Thickness of a film with (110) faces as a control on the minimum direct gap of Na2S (antifluorite)

The task: find the thickness of a film with (110) faces at which Na2S (antifluorite) has a minimum direct gap of 3.243 eV, within 0.010 eV. We calculate with HSE06@PBE in GPAW 26.7.0. All structures here are relaxed beforehand with LDA. We treat the settings as a discrete list: 6.8, 11.3, 15.8 and 20.3 Å. A run at any value outside this list is not possible.

We begin at 20.3 Å, which gives 3.460 eV.

Our first choice is the setting at one end of the range, and the result is too high. Only one side is left to search. We continue with 15.8 Å, which gives 3.443 eV.

The direction is right and the step too short, so we continue to 6.8 Å and obtain 3.247 eV.

The result matches 3.243 eV within the tolerance, which ends the search.